A crystal with a maximum zone-centre phonon frequency without LO shift of 416.85 cm⁻¹, within 10.00 cm⁻¹, was searched for among 13 crystals of space group I-42d. To this end, the maximum zone-centre phonon frequency without LO shift was computed with the unnamed plane-wave code, using r2SCAN, for one candidate at a time. Earlier calculations provide the mean nearest-neighbour distance for every candidate. These values are given below.

| candidate | mean nearest-neighbour distance (Å) |
|---|---|
| Ga2SiS | 2.392 |
| CdGeP2 | 2.394 |
| LiAlS2 | 2.305 |
| AlAgS2 | 2.336 |
| ZnSnAs2 | 2.505 |
| Mg2SeS | 2.487 |
| NaGaS2 | 2.404 |
| SnSe2 | 2.548 |
| AlAgTe2 | 2.675 |
| CuBSe2 | 2.162 |
| AgPN2 | 1.831 |
| BeSnAs2 | 2.363 |
| AlAgSe2 | 2.464 |

Among crystals of space group I-42d, a larger mean nearest-neighbour distance has been found in earlier results to go mostly with a lower maximum zone-centre phonon frequency without LO shift, and the selection was guided accordingly.

A value of 382.50 cm⁻¹ was obtained for the first candidate, CdGeP2. This result is too low, so a crystal with a smaller mean nearest-neighbour distance was chosen next: BeSnAs2, whose mean nearest-neighbour distance is 2.363 Å. It gave 516.68 cm⁻¹. A crystal with a larger mean nearest-neighbour distance was required, since the result was too high. For Ga2SiS, with 2.392 Å, the calculation yielded 412.24 cm⁻¹. Agreement within the tolerance was thereby obtained, and the search among the crystals was ended after three runs.